**Pressure required for a given volume per atom of InCuAu2Sn4 (Pmn2_1)**

For InCuAu2Sn4 (Pmn2_1), the pressure is sought at which the volume per atom equals 22.77 Å³ within 0.02 Å³. All runs use PBEsol in VASP. Calculations are available only at the following settings: 0, 0.5, 1 and 1.5 GPa.

At 0 GPa, the starting point, the result is 22.94 Å³. The value so far is too high. Since pressure lowers the volume per atom, the next setting is 0.5 GPa, on the side this points to. It gives 22.78 Å³. The search is complete after two runs, since the result lies within the tolerance.